## The Debye temperature of crystals of three elements and the search for a prescribed value

The following question is considered: which of 15 crystals of three elements has a Debye temperature of 579.69 K, within 20.00 K? The Debye temperature is obtained with MACE-MPA-0 in MACE 0.3.16, one candidate after another. The following table gives the mean atomic mass of the candidates, which is available before any calculation is made.

| candidate | structure | mean atomic mass (u) |
|---|---|---|
| TaNb5N6 | P-62m | 61 |
| GaAlP2 | P3m1 | 40 |
| AlIn3O6 | R32 | 47 |
| Sc3AlN4 | C2/m | 27 |
| Mg2ZrO4 | spinel | 29 |
| MnCd3O4 | Pm-3m | 57 |
| CoNiMo | I4mm | 71 |
| In3SbAs2 | P3m1 | 103 |
| Ga6Sb5As | Cm | 92 |
| ZrTaSi2 | R-3m | 82 |
| Mg2GeO4 | P-3m1 | 26 |
| CoRuH3 | Cmcm | 33 |
| Zr2HfS6 | P-3m1 | 61 |
| FeNiPt | Imm2 | 103 |
| TaNbN2 | Amm2 | 75 |

Among crystals of three elements, earlier results indicate that the Debye temperature is mostly lower where the mean atomic mass is higher. The candidates are selected with this in mind.

The first candidate is CoNiMo, for which a Debye temperature of 386.50 K is obtained.

A crystal with a lower mean atomic mass is needed because the last value is too low. The choice falls on GaAlP2 (mean atomic mass 40 u), which gives 448.76 K.

This result is too low, so a crystal with a lower mean atomic mass is taken next: Mg2GeO4, with a mean atomic mass of 26 u. It gives 566.86 K.

With this, the crystal that was sought has been found.